This search looks for the strain along [001] under uniaxial stress that brings the density of Sr2TiNbO6 (P4/mmm) to 5.43 g/cm³. A deviation of up to 0.01 g/cm³ is accepted. All runs use PET-MAD-S 1.6 in UPET 0.3.1. Runs were possible only at the settings -2.4, -1.2, 0, +1.2 and +2.4 %.

A first calculation at +1.2 % returns 5.40 g/cm³. The result so far is too low. It is known that stretching a crystal usually lowers its density. The next run therefore uses 0 %. It gives 5.43 g/cm³. The result falls within the tolerance. In total, the search took two runs.